The goal is the biaxial strain in the (001) plane at which NaLaTi2O6 (I-42m) has a minimum direct gap of 2.414 eV, to within 0.010 eV. Each run uses MS2 in VASP. The available settings are -2.4, -1.2, 0, +1.2 and +2.4 %. No others can be computed.

Start at -1.2 %. This gives 2.531 eV. The result lies above the target. Which way to move is not yet clear, so a second run follows at +1.2 %. It gives 2.414 eV. With 2.414 eV, the run at +1.2 % meets the target of 2.414 eV. In total, two runs were needed.